## The isotropic strain at which Nb (bcc) reaches a given shortest interatomic distance

The runs below search for the isotropic strain that gives Nb (bcc) a shortest interatomic distance of 2.740 Å, allowing 0.006 Å either way. They were done with LDA in the unnamed code. The data set contains runs for -3, -2.5, -2, -0.5, 0, +0.5, +1, +1.5, +2 and +3 %, and for no other settings.

Starting at +3 %, the calculation gives 2.898 Å. The current value is too high, and stretching the lattice lengthens the bonds. The search therefore moves to 0 %, which gives 2.813 Å.

A straight line through the last two runs reaches the target at about -2.58 %. The nearest available setting is -2.5 %, which gives 2.743 Å. The result is within the tolerance, so the search stops here.